Finding the pressure that gives TaMo2N3 (P-3m1) the wanted density

At which pressure does the density of TaMo2N3 (P-3m1) come to 11.610 g/cm³, within 0.010 g/cm³? Calculations with PBEsol in VASP answer this. Calculations can be run only at the following settings: 0, 3, 6 and 9 GPa.

The first run, at 0 GPa, gives 11.328 g/cm³. The value so far is too low. Since pressure raises the density, the next run moves to 6 GPa, which gives 11.517 g/cm³.

A straight line through the last two runs reaches the target at about 9.0 GPa. The nearest available setting is 9 GPa, which gives 11.608 g/cm³. With 11.608 g/cm³ at 9 GPa, the target of 11.610 g/cm³ is met after three runs.

The runs discussed so far are summarized below, in the sequence in which they were performed.

```
pressure (GPa)	density (g/cm³)
0	11.328
6	11.517
9	11.608
```